Our task is to find the pressure at which InS (Pnnm) has a minimum direct gap of 1.32 eV, within 0.01 eV. Calculations with PBEsol, run in FLEUR MaX-R8.1, will answer it. The choice is restricted to 0, 1, 2 and 3 GPa, since these are the only settings at which a run can be made.

We begin at 0 GPa and obtain 1.48 eV. Starting at an end of the range gave a value that was too high. That leaves a single direction to search in, and the next choice is 2 GPa. It yields 1.32 eV. That is close enough to the target of 1.32 eV, so we stop.